Using PET-OMAD-S+D3(BJ) in UPET 0.3.1, we search for the biaxial strain in the (100) plane that gives AlIn2Sb2As (Imm2) a density of 5.21 g/cm³, within a tolerance of 0.01 g/cm³. In this set of calculations, runs are possible at 0, +1.2, +2.4 and +3.6 % and nowhere in between.

At 0 %, the first result is 5.44 g/cm³. We are too high at the moment. Recall that stretching a crystal usually lowers its density. Following that, we try +2.4 % next, which gives 5.29 g/cm³. A linear estimate from the last two points puts the target near +3.7 %, so we run at +3.6 %, the closest setting, and get 5.21 g/cm³. That is within the tolerance, so the search ends here after three runs.